Calculations with PBE in Quantum ESPRESSO are used to determine the pressure at which CdS (wurtzite) reaches a change in volume per atom of -6.19 %, allowing a deviation of 0.20 %. Calculations are available only at 1, 2, 3 and 4 GPa, so the answer can be given only in terms of these settings.

A first calculation at 3 GPa gives a value of -4.88 %. This value is above the target, and to find out which way to proceed a second run is made at 1 GPa, which gives -1.78 %.

The last two runs, joined by a straight line, suggest that the target lies at about 3.8 GPa. The next run therefore uses 4 GPa, the nearest setting available, and gives -6.25 %. With this value inside the tolerance, the search is complete, having taken three runs in total.